Here we search 11 crystals that contain nitrogen for a mean nearest-neighbour distance of 1.53 Å, allowing 0.01 Å either way. Every calculation is a PET-OMat-S+D3(BJ) run in UPET 0.3.1, made for one candidate before moving on. We start from the following table, which gives the known mean atomic mass of each candidate.

```
candidate   structure  mean atomic mass (u)
Sc3Al2N5         R-3m                 25.89
La3Sc2InN6       P3m1                 58.79
SiGeN2           P3m1                 32.18
AlIn3P2N2        Amm2                 57.68
Sc2AlInN4        C2/m                 35.97
HfGe5N8          R-3m                 46.69
Al3Ga2InN6       P3m1                 34.94
MgSiN2           R-3m                 20.10
Ga3B2P4N          R3m                 36.87
B6PN5           P-6m2                 13.82
ScGaN2             C2                 35.67
```

In earlier results for crystals that contain nitrogen, those with a higher mean atomic mass have mostly had a larger mean nearest-neighbour distance, so we choose candidates with this in mind.

Take Al3Ga2InN6 first. Its calculated mean nearest-neighbour distance is 1.92 Å.

To bring the value down, we move to MgSiN2, whose mean atomic mass of 20.10 u is lower. Its result is 1.98 Å.

Contrary to the rule of thumb, MgSiN2 takes us further from the target. Clearly the mean atomic mass does not settle the matter alone, and we continue. Since the value is too high, we choose B6PN5, with a lower mean atomic mass of 13.82 u, and obtain 1.53 Å.

The answer is B6PN5, which gives 1.53 Å. This took three runs.